The question is at which biaxial strain in the (0001) plane the in-plane stress of AlGaAsP (P3m1) reaches 0.877 GPa, within 0.200 GPa. Calculations with PET-OMat-S in UPET answer it. Runs are available only at -1, -0.5, +0.5 and +1 %.

Run one is at -0.5 % and gives -0.853 GPa. The last result was too low. The next setting was chosen on the side indicated by a known effect. That effect is that more stretching needs more tensile stress. With +1 %, the value is 1.611 GPa. The last two runs, joined by a straight line, point to about +0.55 %. The next run is at +0.5 %, the nearest setting. It gives 0.821 GPa. The target of 0.877 GPa is reached within the tolerance. The search ends here after three runs.